At which strain along [0001] under uniaxial stress does the volume per atom of Zr3Si3N8 (R3) come to 11.987 Å³, within 0.006 Å³? Calculations with PBE in VASP are used to answer this. Calculations are available only at the following settings: -0.8, 0, +0.8 and +1.6 %.

The search begins at 0 %, which gives 12.028 Å³. The next run uses -0.8 % and gives 11.989 Å³. This choice follows from the value so far being too high, since stretching a crystal usually gives it more volume. That is close enough to 11.987 Å³, and no further runs are made. In total two runs were needed.